Among 14 crystals that contain platinum, one with a density of states near the Fermi level of 1.545 states/eV per atom to within 0.050 states/eV per atom is sought. Candidates are calculated one after another, using PBEsol+SOC in VASP 6.6.1. Structural relaxation preceded the calculations and was carried out with r2SCAN. The candidates and their known mean atomic mass are listed below.

```
candidate      structure  mean atomic mass (u)
PtRhSi      half-Heusler                 108.7
TaPt           CsCl type                 188.0
CoPt3         Cu3Au type                 161.0
NiPdPt2Si4            Pm                  83.5
NbPt           CsCl type                 144.0
TaPt5               C2/m                 192.7
VPt8              I4/mmm                 179.1
Ni2Pt2SiGe          P4mm                 101.4
PdPtSi2           Pmc2_1                  89.4
Pt3Ru5             P-6m2                 136.3
NbPtMo2           P4/mmm                 120.0
NiPt           CsCl type                 126.9
Pt3Ru         Cu3Au type                 171.6
Fe2NiPt5          I4/mmm                 143.2
```

Within crystals that contain platinum, earlier results associate a higher mean atomic mass mostly with a higher density of states near the Fermi level, which guides the choice.

PdPtSi2 is calculated first. Its density of states near the Fermi level is 0.249 states/eV per atom. Since the value falls short of the target, the search moves to a higher mean atomic mass and takes Pt3Ru (171.6 u). Its result is 1.538 states/eV per atom. This meets the target within the tolerance, and the crystal sought is thus identified.